For Ba2TlPCl2 (P-6m2), the aim is a volume per atom of 34.755 Å³, within 0.010 Å³, and the strain along [1-100] under uniaxial stress needed for it is sought through calculations with r2SCAN in VASP 6.6.1. Runs could be performed at -2.25, -1.5, -0.75 and 0 % and at no other settings.

To begin with, a run at -2.25 % gives 34.568 Å³. Here the value was too low, and stretching a crystal usually gives it more volume. The next setting chosen on that basis was -1.5 %, giving 34.661 Å³. The last two runs, joined by a straight line, point to about -0.74 %. The closest available setting, -0.75 %, gives 34.757 Å³. Since this is within the tolerance of the target value, the search was complete after three runs.